# Selecting from crystals of space group Cm that contain arsenic for a required mean nearest-neighbour distance

This section describes a search over 11 crystals of space group Cm that contain arsenic. The target is a mean nearest-neighbour distance of 2.53 Å, with a tolerance of 0.02 Å, and each mean nearest-neighbour distance is computed with PET-MAD-S 1.6 in UPET 0.3.1, one candidate at a time. The mean atomic mass is known beforehand for all candidates and is given in the following table.

| candidate | mean atomic mass (u) |
|---|---|
| AlInBAs3 | 63 |
| Al4In2SbAs3P2 | 62 |
| AlGaIn2B2As6 | 66 |
| Al4Ga3As6P | 57 |
| TaNbBiAs | 139 |
| Ga3AsPN | 55 |
| In8SbAs6P | 95 |
| Al6Sb3As2P | 59 |
| MgIn2As | 82 |
| Al7GaSb4As4 | 65 |
| Ga2InAsN2 | 60 |

Earlier results for crystals of space group Cm that contain arsenic show that those with a higher mean atomic mass mostly also have a larger mean nearest-neighbour distance. We used this to guide the choice of candidates.

1. We start with In8SbAs6P, which gives 2.63 Å.
2. To bring the value down, we take MgIn2As, which has a lower mean atomic mass (82 u). This gives 2.76 Å.
3. Against expectation, MgIn2As took us further from the target. The mean atomic mass is clearly not the only factor, so we keep searching. Since the value is too high, the next choice is Al4Ga3As6P, with a lower mean atomic mass of 57 u. Its result is 2.43 Å.
4. A linear estimate from the last two results gives a mean atomic mass of about 65 u. The closest remaining candidate is Al7GaSb4As4, at 65 u. It gives 2.52 Å.

The search stops at Al7GaSb4As4, whose result of 2.52 Å meets the target. It took four runs in all.